# Finding a target longitudinal speed of sound among crystals that contain aluminium

The question here was which of the 9 crystals that contain aluminium reaches a longitudinal speed of sound of 6.319 km/s to within 0.090 km/s. I used PBEsol in the unnamed plane-wave code and calculated the candidates one after the other.

For every candidate the mean atomic mass was known beforehand, as shown in the table.

<table>
<tr><th>candidate</th><th>structure</th><th>mean atomic mass (u)</th></tr>
<tr><td>Al3GaIn2P6</td><td>Cm</td><td>47.18</td></tr>
<tr><td>Al5GaAs3N3</td><td>P3m1</td><td>39.28</td></tr>
<tr><td>ZnAlNO</td><td>Pca2_1</td><td>30.59</td></tr>
<tr><td>Ta2Al3Cu</td><td>R-3m</td><td>84.40</td></tr>
<tr><td>YAlO3</td><td>Imma</td><td>32.78</td></tr>
<tr><td>Al3As2P</td><td>Cmc2_1</td><td>43.63</td></tr>
<tr><td>AlGa4N5</td><td>R3m</td><td>37.59</td></tr>
<tr><td>Al2Cu2TeS3</td><td>C2</td><td>50.60</td></tr>
<tr><td>Al3CuAg</td><td>P3m1</td><td>50.47</td></tr>
</table>

I chose the next candidate based on earlier results for crystals that contain aluminium, where a higher mean atomic mass usually comes with a lower longitudinal speed of sound.

The search started with Al2Cu2TeS3, whose longitudinal speed of sound turned out to be 5.407 km/s. To bring the result up, I went to AlGa4N5, which has a lower mean atomic mass (37.59 u). Its result was 7.750 km/s. The straight line through the two most recent results meets the target at a mean atomic mass of about 45.54 u. The nearest candidate still left was Al3GaIn2P6 (47.18 u), which gave 6.133 km/s. A straight line through the last two results puts the target at a mean atomic mass of about 46.08 u. Of the candidates left, Al3As2P (43.63 u) comes nearest, and it gave 6.291 km/s. This crystal is the one I was looking for, so the search ended there.